We ask at which biaxial strain in the (10-10) plane the in-plane stress of MnCdAsCl (R3m) reaches -0.6 GPa, within 0.1 GPa, and answer with PET-OMat-S calculations in UPET 0.3.1. The answer has to come from a fixed set of settings, because runs are possible only at -2, -1, +1 and +2 %.

We begin at +1 %, which gives 0.3 GPa. So far the result is too high. We know that more stretching needs more tensile stress. This points us to -2 %, and the run there gives -0.7 GPa. This is within the tolerance, so the search stops here.